At which pressure does Li2Mg2CO (R3m) reach a lattice parameter c of 17.10 Å, within 0.02 Å? We settle this with MACE-MPA-0+D3(BJ) calculations done in MACE. The setup allows runs at 0, 1.5, 3, 4.5 and 6 GPa only, and nothing in between.

A first run at 6 GPa yields 16.78 Å. Our current value was too low. Physics helps here: pressure usually shortens the lattice parameters. That fixes the side of the next setting, 4.5 GPa, and the run there gave 16.87 Å. Drawing a straight line through the last two results puts the target at roughly 0.7 GPa. The next run was therefore at 0 GPa, the nearest available setting, and gives 17.22 Å. A straight line through the last two runs reaches the target at about 1.5 GPa. The nearest setting available is 1.5 GPa, and it gives 17.10 Å. This lies close enough to the target value of 17.10 Å, so no further runs are needed.